Setting the mean nearest-neighbour distance of Si7C (R3) by biaxial strain in the (0001) plane

Target: a mean nearest-neighbour distance of 2.114 Å for Si7C (R3), within 0.001 Å. Setting: biaxial strain in the (0001) plane. Method: PBE in SIESTA 5.4.2. Runs can be done only at -0.8, 0, +0.8 and +1.6 %, and at no other settings.

At 0 %, the first result is 2.105 Å.

So far the result is too low, and stretching a crystal usually moves its atoms apart. That points to +1.6 %, and the run there gives 2.124 Å.

A straight line through the last two runs reaches the target at about +0.76 %. The nearest available setting is +0.8 %, which gives 2.114 Å.

Close enough to 2.114 Å, so no further runs are needed.